Adjusting the pressure until MgGeBiP (R3m) has the required lattice parameter a

I looked for the pressure at which the lattice parameter a of MgGeBiP (R3m) hits 3.5110 Å (tolerance 0.0090 Å), using PBE in VASP 6.6.1. Runs are only available at 0, 2, 4 and 8 GPa.

First run at 0 GPa, result 3.6167 Å. Pressure usually shortens the lattice parameters. With the current value too high, that points to 2 GPa, and the run there gives 3.5570 Å. A straight line through the last two runs reaches the target at about 3.5 GPa. The nearest available setting is 4 GPa, which gives 3.5083 Å. That is close enough, so the search stops after three runs.